Using PBE in VASP, we search for the biaxial strain in the (0001) plane that gives TaNbCo4 (P-6m2) a net spin moment per atom of 0.31 μB, within 0.01 μB. At settings other than -0.8, 0, +0.8 and +1.6 %, no runs could be done.

The first run, at +0.8 %, gives 0.36 μB. This lies above the target. To find out which way to go, a second run is made at -0.8 %, and it gives 0.21 μB. From a straight line through the last two runs, the target should be reached near +0.27 %. The run at 0 %, the nearest available setting, gives 0.31 μB. This meets the target within the tolerance, which ended the search.